Among 12 crystals of space group C2/m, the search looks for one with a volume per atom of 9.93 Å³, within 0.30 Å³. Each candidate is calculated separately with SevenNet-l3i5 in SevenNet. Already known for every candidate is the mean atomic mass, listed here:

| candidate | mean atomic mass (u) |
|---|---|
| TiNb2N3 | 45.95 |
| ZnSiO3 | 28.29 |
| Sr2RuBiO6 | 58.13 |
| CdSiO3 | 37.70 |
| ZrO2 | 41.07 |
| Au2PdPt12 | 189.42 |
| Si6GeSnO16 | 25.66 |
| Al10GaInN12 | 25.94 |
| Mg3Zn2O5 | 28.37 |
| FeCo2Se4 | 69.94 |
| NiPt2Ir2 | 166.66 |
| Cd5SeS4 | 76.93 |

Among crystals of space group C2/m, a higher mean atomic mass mostly goes with a larger volume per atom, according to earlier results. This guides the choice of candidates.

The first candidate is Si6GeSnO16, with a volume per atom of 8.72 Å³. Since the value is below the target, a crystal with a higher mean atomic mass is chosen next. This is ZrO2, at 41.07 u, and it gives 15.39 Å³. A straight line through the last two results puts the target at a mean atomic mass of about 28.46 u. Of the remaining candidates, Mg3Zn2O5 comes nearest, at 28.37 u, and gives 9.86 Å³. With this value inside the tolerance, the crystal is the one sought, and the workflow finishes after three runs.